### Strain along [0001] under uniaxial stress needed for the target volume per atom of Al4Ir2Ru2Mo (P3m1)

At which strain along [0001] under uniaxial stress does the volume per atom of Al4Ir2Ru2Mo (P3m1) come to 16.912 Å³, within 0.009 Å³? We answer this with r2SCAN calculations in VASP 6.6.1. Calculations can be run at -1.5, 0, +1.5 and +3 % and at no other settings.

The first result, at 0 %, is 16.843 Å³. So far the result is too low, and stretching a crystal usually gives it more volume. The search therefore moves to +1.5 %, giving 16.889 Å³. Right direction, too short a step. We continue to +3 % and get 16.932 Å³. The search ends without a match. Between the neighbouring settings +1.5 % and +3 % the result crosses 16.912 Å³, but neither falls within tolerance. +3 % comes closest, with 16.932 Å³, and a straight line between the two gives about +2.3 %.

Summary of all runs so far, in the order they were made:

| strain (%) | volume per atom (Å³) |
|---|---|
| 0 | 16.843 |
| 1.5 | 16.889 |
| 3 | 16.932 |